Locating a crystal of required longitudinal speed of sound among crystals of space group Fm-3m that contain antimony

Which of 9 crystals of space group Fm-3m that contain antimony has a longitudinal speed of sound of 5.3 km/s, within 0.1 km/s? The longitudinal speed of sound is calculated with PET-OMat-S in UPET 0.3.1, one candidate at a time. The following table gives the known mean atomic mass of every candidate.

```
candidate   mean atomic mass (u)
BiSb3                     143.56
Sr2GaSbO6                  46.27
Sr2VSbO6                   44.39
Pd7Sb                     108.34
Ca6BiSbN2                  59.92
Cs2AgSbBr6                 97.49
Ir7Sb                     183.41
Ni7Sb                      66.58
Pt7Sb                     185.92
```

For crystals of space group Fm-3m that contain antimony, earlier results suggest that a higher mean atomic mass usually comes with a lower longitudinal speed of sound, so the choice follows that trend.

1. First, Cs2AgSbBr6 is calculated, with a longitudinal speed of sound of 2.7 km/s.
2. A candidate with a lower mean atomic mass should bring the value up. The next one is Sr2VSbO6, whose mean atomic mass is 44.39 u, and it gives 6.5 km/s.
3. A straight line through the last two results puts the target at a mean atomic mass of about 61.16 u. Of the remaining candidates, Ca6BiSbN2 comes nearest (59.92 u) and gives 5.3 km/s.

Since this value is within the tolerance of the target, the crystal is the one sought, found after three runs.